**Finding the right biaxial strain in the (010) plane for the band gap of Cd6TeSe5 (Cm)**

The goal is to find the biaxial strain in the (010) plane at which the band gap of Cd6TeSe5 (Cm) comes to 1.71 eV, give or take 0.01 eV. The tool for this is PBE0@PBE, run in GPAW. The geometries used here were relaxed in advance with r2SCAN. Runs were possible at a fixed set of values, namely 0, +0.75, +1.5 and +2.25 %.

The first run, at +1.5 %, gives 1.62 eV. So far the value is too low. To learn which way to move, we also run at +2.25 %. That gives 1.53 eV. A straight line through the last two runs reaches the target at about +0.75 %. The nearest available setting is +0.75 %, which gives 1.71 eV. It lies within the tolerance of the target. No further run is needed.